This section determines the thickness of a film with (110) faces at which RbNaF2 (P4/mmm) has a mean nearest-neighbour distance of 2.470 Å, to within 0.003 Å, using PET-MAD-S 1.6 calculations in UPET 0.3.1. Only a fixed set of settings could be run, namely 5.3, 7.9, 10.6 and 13.2 Å.

A first run at 7.9 Å resulted in 2.438 Å. Too low a value and no indication of direction led to a second run, at 5.3 Å, which yielded 2.411 Å.

The last step went the wrong way, so I moved to 10.6 Å, on the other side, which gave 2.449 Å. Since the value moved toward the target but fell short, I went further, to 13.2 Å, and obtained 2.470 Å. The result meets the target of 2.470 Å within the tolerance, which ended the search after four runs.

The runs described above are listed below in the order in which I carried them out.

<table>
<tr><th>thickness (Å)</th><th>mean nearest-neighbour distance (Å)</th></tr>
<tr><td>7.9</td><td>2.438</td></tr>
<tr><td>5.3</td><td>2.411</td></tr>
<tr><td>10.6</td><td>2.449</td></tr>
<tr><td>13.2</td><td>2.470</td></tr>
</table>